The task is to find the biaxial strain in its plane at which InBi2SbTe6 (single layer) has a mean nearest-neighbour distance of 3.043 Å, within 0.001 Å, using PBE calculations in GPAW. Not every setting is open to calculation. Runs can be carried out at 0, +0.5, +1 and +1.5 % only.

A first calculation is made at 0 %. It returns 3.038 Å.

It is well established that stretching a crystal usually moves its atoms apart. Given that the current value is too low, +0.5 % is the natural next choice, and it yields 3.042 Å.

Close enough: the search is complete.